# Locating a wanted density of states near the Fermi level among crystals of three elements

For 14 crystals of three elements I look for a density of states near the Fermi level of 0.301 states/eV per atom, allowing 0.020 states/eV per atom. The density of states near the Fermi level is calculated in ABINIT with PBE, one candidate after another.

The volume per atom of each candidate is known from earlier calculations and is listed below.

<table>
<tr><th>candidate</th><th>structure</th><th>volume per atom (Å³)</th></tr>
<tr><td>Nb2BAs</td><td>P6_3/mmc</td><td>14.96</td></tr>
<tr><td>ZrTiSi4</td><td>Amm2</td><td>15.60</td></tr>
<tr><td>Zr3CN</td><td>R3c</td><td>15.03</td></tr>
<tr><td>AlInAu</td><td>half-Heusler</td><td>21.58</td></tr>
<tr><td>CdSnSe2</td><td>P4/mmm</td><td>25.60</td></tr>
<tr><td>RuBiO3</td><td>cubic perovskite</td><td>12.62</td></tr>
<tr><td>Nb2PC</td><td>P3m1</td><td>16.95</td></tr>
<tr><td>Cd3SnSe4</td><td>P4/mmm</td><td>24.59</td></tr>
<tr><td>HfVO4</td><td>I-4m2</td><td>12.58</td></tr>
<tr><td>CuAg2Sn</td><td>Heusler</td><td>18.11</td></tr>
<tr><td>Ti3TaN4</td><td>P-3m1</td><td>10.17</td></tr>
<tr><td>Al4CuPt3</td><td>R3</td><td>14.60</td></tr>
<tr><td>TaWMo</td><td>P3m1</td><td>16.63</td></tr>
<tr><td>ZnPtSn2</td><td>P-3m1</td><td>21.80</td></tr>
</table>

I choose candidates with the help of earlier results for crystals of three elements: in these, the volume per atom and the density of states near the Fermi level mostly move in opposite directions, so a larger volume per atom points to a lower density of states near the Fermi level.

I start with ZrTiSi4 and obtain 0.235 states/eV per atom.

The result stays under the target, so the next candidate should have a smaller volume per atom. For Nb2BAs, with 14.96 Å³, I get 0.300 states/eV per atom.

This is the crystal I was looking for.